Question: which of 10 crystals of four elements has a maximum zone-centre phonon frequency without LO shift of 277 cm⁻¹, within 20 cm⁻¹? The maximum zone-centre phonon frequency without LO shift is calculated with PET-OMat-S in UPET 0.3.1, one candidate at a time. The mean atomic mass of each candidate is already known:

<table>
<tr><th>candidate</th><th>structure</th><th>mean atomic mass (u)</th></tr>
<tr><td>HfIn2WO7</td><td>Cm</td><td>64</td></tr>
<tr><td>HfTiCuBi3</td><td>Pmm2</td><td>153</td></tr>
<tr><td>K2WSnO6</td><td>P4/mmm</td><td>48</td></tr>
<tr><td>Mn3Pd3AsP2</td><td>P-6</td><td>69</td></tr>
<tr><td>ZrAg2PbS4</td><td>C2/m</td><td>80</td></tr>
<tr><td>MnFe2Co8Pt</td><td>Pmm2</td><td>69</td></tr>
<tr><td>TiNbCo2Si2</td><td>P2_1/m</td><td>52</td></tr>
<tr><td>HfSiGe4N8</td><td>C2/m</td><td>44</td></tr>
<tr><td>VInGeC</td><td>R3m</td><td>63</td></tr>
<tr><td>MnFePdPt</td><td>Pmmm</td><td>103</td></tr>
</table>

Since earlier results for crystals of four elements mostly pair a higher mean atomic mass with a lower maximum zone-centre phonon frequency without LO shift, the search is guided by the mean atomic mass. The search starts with VInGeC, which gives 777 cm⁻¹. The result is above the target. A higher mean atomic mass is needed, so MnFePdPt (103 u) comes next and gives 231 cm⁻¹. The result is below the target. A lower mean atomic mass is needed, so ZrAg2PbS4 (80 u) comes next and gives 284 cm⁻¹. This crystal meets the target 277 cm⁻¹, and the search ends.